Using PBE in Quantum ESPRESSO, I searched for the biaxial strain in the (001) plane that brings the in-plane stress of MgZn2CdO4 (Cm) to −1.6 GPa, within 0.3 GPa. Runs can be done at -2, -1, +1 and +2 % and at no other setting.

I began with a run at +2 % and got 2.8 GPa. The value so far is too high. Since more stretching needs more tensile stress, I moved to +1 %, which gave 1.4 GPa. Following a straight line through the last two runs leads to about −1.1 %. The nearest available setting, −1 %, gave −1.5 GPa. Since this lies within the tolerance, no further runs were needed. The search took three runs in total.